At which shear strain between [110] and [001] does the phonon-limited hole mobility at 300 K of CdTe (zinc blende) reach 92 cm²/(V s), within 1 cm²/(V s)? Calculations with r2SCAN in VASP are used to find out. The mobility also draws on other calculations: HSE06 bands from VASP, and GGA electron–phonon couplings from Quantum ESPRESSO. Runs can be done only at 0, +0.75, +1.5 and +2.25 %, and at no other settings.

First up is 0 %, giving 88 cm²/(V s).

Run one used an extreme setting, and its value was too low. That leaves settings on one side only, and +0.75 % comes next, giving 92 cm²/(V s). This is close enough to 92 cm²/(V s), and the search ends.